Finding a crystal with a given density among crystals that contain titanium

Which of 11 crystals that contain titanium has a density of 2.1 g/cm³, within 0.1 g/cm³? To answer this, PBE calculations are run in CP2K on one candidate after another.

The following table gives the mean atomic mass of each candidate, which is known beforehand.

```
candidate           mean atomic mass (u)
TiCo6Si6 (P6/mmm)                  43.84
TiAlCoNi (P4mm)                    48.12
TiGe2SnO8 (Cmmm)                   36.65
Ti2Si3Ge (C2)                      42.10
SrTiSnPbO6 (R3m)                   55.74
ZrTiPb2O6 (Fm-3m)                  64.95
Ti2CN (P4/mmm)                     30.44
Ba2TiNbO6 (P4/mmm)                 51.14
TiV4Mo (F-43m)                     57.93
HfTi3O8 (P2/c)                     37.51
TiCO4 (F-43m)                      20.65
```

The choice was guided by a trend seen in earlier results for crystals that contain titanium, namely that a higher mean atomic mass mostly comes with a higher density.

The first calculation is made for TiCo6Si6 and gives 6.2 g/cm³. The value exceeds the target, and the search therefore moves to a lower mean atomic mass. For TiCO4, with a mean atomic mass of 20.65 u, the result is 2.1 g/cm³. This value meets the target within the tolerance, so this crystal is the one being looked for.